Search among films with (001) faces for a crystal with a set ionisation energy

The question addressed is which of 11 films with (001) faces has an ionisation energy of 4.66 eV, within 0.10 eV. The ionisation energy is calculated one candidate at a time with HSE03 in VASP 6.6.1. The crystal structures had been relaxed with PBEsol before these calculations were made. For each candidate, the band gap has been determined in earlier calculations. These values are collected in the table below.

| candidate | crystal structure | film | band gap (eV) |
|---|---|---|---|
| PbSe(001) | rock salt | 18.3 Å | 1.0 |
| ThS2(001) | Pnma | 4.3 Å | 3.9 |
| TlI(001) | – | 8 Å, Tl at the surface | 3.7 |
| CaS(001) | rock salt | 8.5 Å | 3.3 |
| YSc2N3(001) | – | 7 Å, Sc at the surface | 0.7 |
| Sr3Cd2O5(001) | – | 13 Å, Cd at the surface | 1.4 |
| PbTe(001) | rock salt | 9.6 Å | 1.1 |
| AgCl(001) | rock salt | 8.2 Å | 2.3 |
| RbI(001) | – | 8 Å, Rb at the surface | 4.6 |
| HfO2(001) | rutile | 8.0 Å | 4.3 |
| ZrHfO4(001) | P2_1/c | 10.7 Å | 4.9 |

Earlier results for films with (001) faces show that those with a larger band gap mostly have a higher ionisation energy. This trend is used to guide the choice of candidates.

A first calculation was made for RbI(001), giving 6.18 eV. The last result lies above the target, which points to a crystal with a smaller band gap. AgCl(001), at 2.3 eV, produces 6.12 eV. Since the result was too high, YSc2N3(001) was chosen next for its smaller band gap of 0.7 eV. A value of 4.25 eV was obtained. According to a straight line through the last two results, a band gap of about 1.1 eV is needed. The nearest remaining candidate, PbTe(001) (1.1 eV), gave 4.66 eV. With this result, the crystal sought is identified, and the search is stopped.